This workflow looks for the share of Ga replaced by B that brings the density of GaP (wurtzite) to 2.95 g/cm³, allowing a deviation of 0.06 g/cm³, and answers the question with r2SCAN calculations in the unnamed plane-wave code. No runs can be made between the listed settings, which are 0, 33.3, 50, 83.3 and 100 %.

The initial run is made at 83.3 % and returns 3.32 g/cm³.

This is too high, and a single run does not show which way the setting should move, so a second run follows at 100 %. It gives 2.97 g/cm³. This result lies within the tolerance around the target of 2.95 g/cm³, so the search stops here after two runs.